For LuRu3C (Pm-3m), we search for the biaxial strain in the (110) plane that yields a volume per atom of 14.364 Å³, allowing a deviation of 0.040 Å³. Each trial is a calculation with r2SCAN in VASP. The settings available for the runs are limited to -2.4, -1.2, 0, +1.2 and +2.4 %.

A first calculation at +1.2 % returns 14.125 Å³.

The result up to this point is too low. It is known that stretching a crystal usually gives it more volume, so the setting has to be shifted accordingly, and with +2.4 % the calculation gives 14.350 Å³.

With this result inside the tolerance, the search stops, having taken two runs in total.